# Finding the biaxial strain in the (010) plane that gives Mg7ZnO8 (P2/m) a chosen band gap

Target: a band gap of 3.944 eV for Mg7ZnO8 (P2/m), within 0.040 eV, reached by adjusting the biaxial strain in the (010) plane. Method: PW91, in FLEUR MaX-R8.1. Lattice and atomic positions were taken from an earlier relaxation carried out with PBE. The possible settings for a run are limited to -3, -1.5, 0, +1.5 and +3 %, so the answer has to be found among these values.

At 0 %, the starting point, the calculation gives 3.671 eV. A second run at -3 % is needed, as the value is too low and one point alone cannot show which way to go. It yields 3.946 eV. At -3 %, with 3.946 eV, the target is met, after two runs in total. Between the runs, an interpolation places the exact value of 3.944 eV near -2.98 %.